We need the biaxial strain in the (001) plane that brings the in-plane stress of BaZr2PbO6 (Amm2) to -3.03 GPa, within 0.60 GPa. Runs are made with PET-OMat-S in UPET. The calculations cover -2.4, -1.2, +1.2 and +2.4 %. No other settings are available.

First run, at +1.2 %: 3.09 GPa. The value so far is too high. Since more stretching needs more tensile stress, the next setting is -1.2 %. It gives -2.93 GPa. The result is close enough to -3.03 GPa. The search ends here, after two runs.